The aim is a volume per atom of 26.323 Å³ (tolerance 0.020 Å³) for CdS (wurtzite), to be reached by adjusting the biaxial strain in the (0001) plane. All runs are carried out with UPET at the PET-OMat-S level. Runs are limited to the following settings: 0, +0.5, +1 and +1.5 %.

The initial run is carried out at 0 % and gives 26.173 Å³. The current value being too low, the next setting is taken on the side indicated by the fact that stretching a crystal usually gives it more volume. At +1 %, 26.470 Å³ is found. On a straight line through the last two results the target lies near +0.51 %. This is approximated by +0.5 %, which gives 26.323 Å³. Agreement with the target within the tolerance is reached, and the search is closed, three runs having been made.